The task for NaBr (rock salt) is to find the thickness of a film with (001) faces that brings its minimum direct gap to 4.19 eV, within 0.01 eV, using PBE calculations in Quantum ESPRESSO. Available settings for the runs: 6, 9.1, 12.1 and 15.1 Å, and no others.

First run at 15.1 Å: 4.14 eV. Undershoot on run one, taken at the limit of the settings. Moving inward to 12.1 Å, the value is 4.17 eV.

Not far enough yet. Continuing to 6 Å yields 4.28 eV. Bracketed by 6 Å and 12.1 Å. Next is 9.1 Å, which sits between them, with 4.19 eV. This meets the tolerance. Search finished.